# Among crystals that contain magnesium: finding a crystal with a given band gap

Among 11 crystals that contain magnesium, we looked for one with a band gap of 2.70 eV, within 0.20 eV. The band gap was calculated with r2SCAN in the unnamed code, candidate by candidate. The table shows the mean nearest-neighbour distance of the candidates, as found in earlier calculations.

```
candidate    structure  mean nearest-neighbour distance (Å)
MgCuO2           P-6m2                               2.0159
Mg2TiGeO6           R3                               1.8995
SrMg2AlIn         I4mm                               2.9387
Mg2Zn2CdS5       I-4m2                               2.3982
Mg4ZnO5           Immm                               2.1005
MgAl2O4         spinel                               1.9209
Mg2TeSe          I-42d                               2.6402
MgZnTe2         Pmc2_1                               2.6881
Mg5ZnS6         P4/mmm                               2.5682
Ba4MgZr5O15       Cmmm                               2.2279
MgCd3HgSe5          Cm                               2.6222
```

We relied on a trend seen in crystals that contain magnesium. Where the mean nearest-neighbour distance was larger, the band gap was mostly smaller. The next candidate was picked on that basis.

MgZnTe2 was calculated first. The band gap was 2.17 eV. Too low. The next candidate needed a smaller mean nearest-neighbour distance. MgCd3HgSe5 had 2.6222 Å and gave 0.95 eV. MgCd3HgSe5 moved the result away from the target, contrary to the rule. Other things besides mean nearest-neighbour distance mattered. The search went on. Since we are below the target, the next candidate should have a smaller mean nearest-neighbour distance. We choose Ba4MgZr5O15, whose mean nearest-neighbour distance is 2.2279 Å, and get 3.57 eV. A linear estimate placed the target at a mean nearest-neighbour distance of about 2.3588 Å. Among the remaining crystals, Mg2Zn2CdS5 was closest at 2.3982 Å. It came out at 2.64 eV. That was within the tolerance, so this crystal was the one sought. No more crystals were tried.